Goal: find the biaxial strain in the (001) plane at which the volume per atom of LiAu3 (I4/mmm) reaches 16.776 Å³, within 0.010 Å³. Calculations with PET-MAD-S 1.6 in UPET answer this. Calculations are available at 0, +0.75, +1.5 and +2.25 % and at no other settings.

A first calculation at +2.25 % yields 16.832 Å³. Next run: +0.75 %, chosen because the value is too high and stretching a crystal usually gives it more volume. It gives 16.693 Å³. Drawing a straight line through the last two results puts the target near +1.65 %. Next run at +1.5 %, the nearest available, gives 16.782 Å³. That meets the target of 16.776 Å³: +1.5 % gives 16.782 Å³.